### Share of Pb replaced by Sn and the lattice parameter b of CdPb3Te3Se (Pmmm): locating a target value

Exercise: at which share of Pb replaced by Sn does the lattice parameter b of CdPb3Te3Se (Pmmm) reach 6.259 Å, within 0.006 Å? We answer this with calculations using PBEsol in GPAW 26.7.0. A calculation is possible at 0, 16.7, 66.7, 83.3 and 100 %, but at no other setting.

First, a run at 66.7 %. This gives 6.184 Å.

The value falls short of the target. A second point is needed to see the trend. At 16.7 % we get 6.258 Å.

That is within the tolerance, and no further run is needed.